We want a crystal with a maximum zone-centre phonon frequency without LO shift of 361.41 cm⁻¹, within 8.00 cm⁻¹, from a list of 14 crystals that contain caesium. Method: PET-OMAD-S, program: UPET 0.3.1, one candidate per run.

Earlier calculations give the mean nearest-neighbour distance for all candidates, collected in this table.

```
candidate     structure  mean nearest-neighbour distance (Å)
Cs2HfI6           Fm-3m                                3.101
CsKMgTe2          P-4m2                                3.176
CsAsCl4            Cmmm                                2.617
CsInS2             R-3m                                2.846
CsLaS2             R-3m                                3.049
Cs2Cu2Br3Cl3       Fmm2                                2.529
CsBaI2Cl           Pmmm                                3.375
CsCuICl          P4/mmm                                2.929
Cs2PtS2            Immm                                2.808
Cs2Ge2Br3Cl3      P-4m2                                2.872
CsBrO3              R3m                                1.985
Cs2InAuCl6       P4/mmm                                2.736
CsMgBi           P4/nmm                                3.276
CsH           rock salt                                3.127
```

Earlier work on crystals that contain caesium suggests a rule of thumb: where the mean nearest-neighbour distance is larger, the maximum zone-centre phonon frequency without LO shift is mostly lower. We follow it here. Run 1 is CsCuICl, and the maximum zone-centre phonon frequency without LO shift comes out as 285.35 cm⁻¹. That falls short. Trying a smaller mean nearest-neighbour distance with Cs2InAuCl6 (2.736 Å) gives 285.92 cm⁻¹. Too low, so we chose Cs2Cu2Br3Cl3, with a smaller mean nearest-neighbour distance of 2.529 Å. It gives 363.69 cm⁻¹. This one fits 361.41 cm⁻¹ within the tolerance, so the search ends here after three runs.